# Adjustment of biaxial strain in the (001) plane to set the mean nearest-neighbour distance of SiGe3 (P-4m2)

At which biaxial strain in the (001) plane does the mean nearest-neighbour distance of SiGe3 (P-4m2) come to 2.4073 Å, within 0.0030 Å? Runs with r2SCAN in GPAW 26.7.0 were made to find out. The set of settings was fixed in advance at -3, -1.5, 0, +1.5 and +3 %, so runs could be made at these values only.

The first run, at 0 %, gave 2.4241 Å.

So far the value had been too high. It is known that stretching a crystal usually moves its atoms apart. On that basis −1.5 % was chosen next, and it gave 2.4084 Å. This was within the tolerance, and the search ended after two runs.